Locating a wanted surface energy among films that contain indium

This section seeks, among 14 films that contain indium, a crystal whose surface energy equals 0.37 J/m² to within 0.04 J/m², with each candidate calculated in turn using PET-OMAD-S as implemented in UPET 0.3.1.

The table below gives the mean nearest-neighbour distance of the candidates, taken from earlier calculations.

<table>
<tr><th>candidate</th><th>crystal structure</th><th>film</th><th>mean nearest-neighbour distance (Å)</th></tr>
<tr><td>Al2Ga2InP5(100)</td><td>Imm2</td><td>7.8 Å</td><td>2.359</td></tr>
<tr><td>In2Ge(110)</td><td>antifluorite</td><td>11.9 Å</td><td>2.886</td></tr>
<tr><td>YScIn2N4(010)</td><td>C2/m</td><td>6.7 Å</td><td>2.153</td></tr>
<tr><td>In4SbAsP2(010)</td><td>Cm</td><td>10.9 Å</td><td>2.579</td></tr>
<tr><td>Al2GaIn2As5(11-20)</td><td>R3m</td><td>8.4 Å</td><td>2.496</td></tr>
<tr><td>AlInSbP(11-20)</td><td>P3m1</td><td>6.5 Å</td><td>2.460</td></tr>
<tr><td>In5Sb2As3(100)</td><td>I-4m2</td><td>8.9 Å</td><td>2.684</td></tr>
<tr><td>In3SbAs2(100)</td><td>Imm2</td><td>4.5 Å</td><td>2.636</td></tr>
<tr><td>Al2GaInP4(11-20)</td><td>R3m</td><td>5.9 Å</td><td>2.359</td></tr>
<tr><td>Al2In3As4N(010)</td><td>R3m</td><td>4.0 Å</td><td>2.349</td></tr>
<tr><td>AlIn4As5(11-20)</td><td>R3m</td><td>8.6 Å</td><td>2.570</td></tr>
<tr><td>InAlN2(11-20)</td><td>R3m</td><td>9.9 Å</td><td>1.921</td></tr>
<tr><td>AlGa2In2As5(11-20)</td><td>R3m</td><td>6.2 Å</td><td>2.501</td></tr>
<tr><td>AlInP2(11-20)</td><td>R3m</td><td>6.1 Å</td><td>2.387</td></tr>
</table>

For films that contain indium, earlier results indicate that a larger mean nearest-neighbour distance mostly comes with a lower surface energy. This relation is used to direct the search.

Starting with YScIn2N4(010), the calculation gives a surface energy of 1.94 J/m². With the value too high, the next choice is In2Ge(110), which has a larger mean nearest-neighbour distance of 2.886 Å and gives 0.39 J/m². This crystal is therefore the one that was sought, and the search ends here.